Which of the crystals of space group R-3m has the wanted minimum direct gap

We want to find, among 9 crystals of space group R-3m, a crystal whose minimum direct gap is 2.90 eV, allowing 0.10 eV. The minimum direct gap is calculated for one candidate after another with SCAN+rVV10 in VASP 6.6.1.

For each candidate the mean nearest-neighbour distance is known from earlier calculations, and the values are as follows.

| candidate | mean nearest-neighbour distance (Å) |
|---|---|
| AlAgSe2 | 2.474 |
| AlAgS2 | 2.353 |
| Al2CO | 1.943 |
| ZnCN2 | 1.459 |
| YAuO2 | 2.067 |
| MgCN2 | 1.462 |
| YCuO2 | 1.926 |
| AlAgO2 | 1.957 |
| Sn2SeS3 | 2.598 |

Among crystals of space group R-3m, a larger mean nearest-neighbour distance has mostly gone with a smaller minimum direct gap in earlier results. We use this to decide which candidate to try.

We start with AlAgS2, which gives 2.60 eV. The value falls short, so we go to YAuO2, whose mean nearest-neighbour distance of 2.067 Å is smaller. We obtain 2.77 eV. From a linear estimate based on the last two results, the target lies at a mean nearest-neighbour distance of about 1.848 Å. The nearest remaining candidate, YCuO2 with 1.926 Å, gives 2.96 eV. This is the crystal we were looking for, and the search ends here.